## Screening of crystals of four elements for minimum direct gap

Calculations with PBE in CP2K 2026.2 are used to search 9 crystals of four elements for a minimum direct gap of 1.160 eV, within 0.100 eV. One candidate is calculated at a time. Values of the formation energy from earlier calculations are available for all candidates and are tabulated below.

```
candidate   structure  formation energy (eV/atom)
YScAl2O6        P-3m1                     −3.2168
NaSc2NbO6        P4mm                     −2.7745
Ba2SrTi3O9     P4/mmm                     −3.1091
GeSnTeSe           P1                     −0.2462
ZrSi2SnO8          Pm                     −2.3136
ZrHf2Pb3O9       Amm2                     −2.5755
GaInHgTe4         I-4                     −0.4179
Zr2HfTiS8       P-4m2                     −1.2910
LaY2AlO6         P3m1                     −3.0420
```

For crystals of four elements, earlier results indicate that the minimum direct gap is mostly smaller where the formation energy is higher. This trend is used to select the next candidate. The initial candidate is LaY2AlO6, which gives 3.103 eV. To lower the result, the next crystal has a higher formation energy: Zr2HfTiS8, at −1.2910 eV/atom. Its calculation gives 0.356 eV. To raise the result, the next crystal has a lower formation energy: ZrSi2SnO8, at −2.3136 eV/atom. Its calculation gives 1.809 eV. The search is closed without a match. Based on the results obtained and the rule used to guide the search, the desired crystal should have a formation energy between −2.3136 eV/atom and −1.2910 eV/atom, but none of the remaining candidates falls in that range. The closest result was that of ZrSi2SnO8, at 1.809 eV.